This example shows how to search 13 crystals of space group Pm-3 for a shear modulus of 86.8 GPa, to within 2.0 GPa, by calculating the shear modulus of one candidate at a time with PET-OMat-S in UPET.

Before we begin, it helps to look at the mean nearest-neighbour distance of each candidate, known from earlier calculations.

```
candidate  mean nearest-neighbour distance (Å)
V6PtSi                                  2.4215
Ti6ZnNi                                 2.5340
CuPtW6                                  2.5500
CoRhMo6                                 2.5024
Nb6BiSb                                 2.7268
Mo6SiGe                                 2.5244
Ta6AlGa                                 2.6688
CoPtW6                                  2.5403
NiRuMo6                                 2.5175
Nb6SnPb                                 2.7225
Hf6AlSn                                 2.8309
Nb6AlPt                                 2.6746
Cr6GaPb                                 2.2238
```

Earlier results for crystals of space group Pm-3 show that those with a larger mean nearest-neighbour distance mostly have a lower shear modulus. We use this to guide our choice. The first candidate is Hf6AlSn. Its shear modulus comes out as 46.3 GPa. That falls short of the target, so we choose a candidate with a smaller mean nearest-neighbour distance, namely CuPtW6 at 2.5500 Å. The calculation gives 88.0 GPa. This is within the tolerance, so this crystal is the one we were looking for.